Search over thickness of a film with (110) faces for Mg4ZnO5 (I4/m). Goal: minimum direct gap 2.89 eV ± 0.01 eV. Each run uses PBEsol in VASP. The available settings are limited to 4.7, 9.4, 14.2 and 18.9 Å.

Run 1 at 4.7 Å yields 2.18 eV. The first run used the setting at one end of the range, and its value came out too low. That leaves only the settings on one side, so 9.4 Å is tried next. It gives 2.76 eV.

The value moved toward the target without reaching it, so the next run goes further, to 18.9 Å. It gives 2.89 eV. The target was 2.89 eV. This result is within tolerance, and the search stops here.